Which of 14 crystals of three elements reaches a minimum direct gap of 2.0 eV, within 0.1 eV? To answer this, I computed the minimum direct gap of one candidate at a time with HSE06 in VASP. Before these calculations, I had relaxed all structures with r2SCAN+rVV10. The following table lists the mean atomic mass, already known for every candidate.

```
candidate  structure  mean atomic mass (u)
TiGeO3           R-3                 33.70
GaB2N3          C2/m                 22.23
Ge2SeS        Pmn2_1                 64.07
GaGeTe3        P-31m                105.03
Mo4TeS7          R3m                 61.32
TiPt2S6        P-31m                 70.04
InGeTe3        P-31m                114.05
NiPS3           C2/m                 37.17
GeSiC2           R3m                 31.18
Lu2Ge2O5       P-3m1                 63.91
Al2PN           Amm2                 24.74
ZnPbO2          P4mm                 76.14
SnPbBr4       P4/nmm                107.59
B3PN2            R32                 15.24
```

Within crystals of three elements, earlier calculations show that the minimum direct gap mostly moves against the mean atomic mass, such that a higher mean atomic mass means a smaller minimum direct gap. The search followed this trend.

The search opened with GeSiC2, which yielded 2.9 eV. The result lies above the target, which calls for a higher mean atomic mass. I took Lu2Ge2O5, at 63.91 u, and its calculation gave 1.6 eV. A straight line through the last two results puts the target at a mean atomic mass of about 53.84 u. Of the remaining candidates, Mo4TeS7 comes closest, at 61.32 u, and it gave 2.0 eV. With this result inside the tolerance, I identified this crystal as the one sought.